**Adjusting share of Mg replaced by Zn to reach a specified lattice parameter a in Mg3As2P4 (P-43m)**

Target: a lattice parameter a of 5.70 Å (tolerance 0.01 Å) for Mg3As2P4 (P-43m), to be reached by adjusting the share of Mg replaced by Zn. Method PET-MAD-S 1.6, code UPET. Only the settings 0, 33.3, 66.7 and 100 % are available for runs.

The first run, at 0 %, gives 5.83 Å.

The value from the first run, taken at a range limit, exceeds the target. The search continues on the one open side with 66.7 %, which gives 5.70 Å.

That meets the target of 5.70 Å. Search complete.